Among 10 crystals that contain tin, the aim is to find one with a minimum direct gap of 2.07 eV, within 0.07 eV, by calculating the minimum direct gap with LDA in Elk for one candidate after another. All structures had first been relaxed with PBEsol. Listed below is the mean atomic mass of every candidate, which is known in advance.

```
candidate,structure,mean atomic mass (u)
SiSnC2,R3m,42.7
SnSiO4,Cmmm,35.1
Li2SnN2,P-3m1,32.1
Si3Ge4Sn,P-43m,61.7
SnO2,P4_2/mnm,50.2
HfSnO4,P-4m2,60.2
Ce2SnO6,P-3m1,55.0
SiSnC2,P-4m2,42.7
HfSnO4,Cmmm,60.2
CsSnAs,P6_3mc,108.8
```

For crystals that contain tin, earlier results indicate that the minimum direct gap is mostly smaller where the mean atomic mass is higher. The search uses this as a guide.

Calculated first, Ce2SnO6 gives 1.68 eV.

With the result below the target, SiSnC2 (P-4m2) is chosen for its lower mean atomic mass of 42.7 u. It gives 2.06 eV.

The crystal thus meets the target within the tolerance, and the search ended.